The target is an effective hole mass of 0.4 mₑ, with a tolerance of 0.1 mₑ. There are 11 crystals that contain aluminium to choose from. We calculate them one at a time, with PBEsol in FLEUR. Keep in mind how the structures were prepared. They were relaxed earlier with r2SCAN. We already know the band gap for every candidate from earlier calculations. Here they are.

| candidate | band gap (eV) |
|---|---|
| AlInAsP (P3m1) | 0.7 |
| SrAlSnH (P3m1) | 0.6 |
| InAlSb2 (P3m1) | 0.3 |
| AlGaAsP (R3m) | 1.2 |
| Sc3AlN4 (P-43m) | 2.4 |
| Al3AsP2 (P3m1) | 1.3 |
| LiTiAlPd (F-43m) | 0.8 |
| AlGaTe5 (I-4) | 1.3 |
| InAlSb2 (R3m) | 0.3 |
| Al2SbAs (P-4m2) | 0.6 |
| AlCdNO (Pmc2_1) | 0.7 |

Earlier results for crystals that contain aluminium show a trend. Those with a larger band gap mostly have a larger effective hole mass. We use this to guide our choice. The search starts at InAlSb2 (R3m). There the effective hole mass is 0.1 mₑ. The target is higher than this. We move to a crystal with a larger band gap. That is SrAlSnH, at 0.6 eV. The result is 0.2 mₑ. A linear estimate from the last two results places the target near a band gap of 1.2 eV. The closest remaining candidate is AlGaAsP, at 1.2 eV, giving 0.2 mₑ. This result is too low. So we pick a crystal with a larger band gap. We choose AlGaTe5, whose band gap is 1.3 eV. It gives 0.4 mₑ. AlGaTe5 meets the target. Its value is 0.4 mₑ. The search took four runs.